Which of 9 crystals of space group F-43m has a lattice parameter a of 8.9995 Å, within 0.0800 Å? We calculate the lattice parameter a for one candidate at a time, with PBE+D3(BJ) in GPAW. Each candidate comes with a known mean atomic mass, listed below.

| candidate | mean atomic mass (u) |
|---|---|
| MgGa4CdO8 | 38.83 |
| RbClO4 | 30.82 |
| Mg4SiSnO8 | 26.57 |
| Be4TeO7 | 22.97 |
| Be4TeS7 | 32.34 |
| Zn4SiSnO8 | 38.31 |
| Be4TeSe7 | 59.70 |
| CsClO4 | 38.73 |
| Cd4SiSnO8 | 51.74 |

Earlier results for crystals of space group F-43m show that those with a higher mean atomic mass mostly have a larger lattice parameter a. We use this to guide the choice.

We start with Be4TeSe7. The result is 10.4249 Å. This is too high. So we pick a crystal with a lower mean atomic mass: CsClO4, with 38.73 u. It gives 7.9600 Å. A straight line through the last two results puts the target at a mean atomic mass of about 47.57 u. Cd4SiSnO8 comes nearest among those left, with 51.74 u. It gives 8.9957 Å. So this crystal is the one we want. The search ends.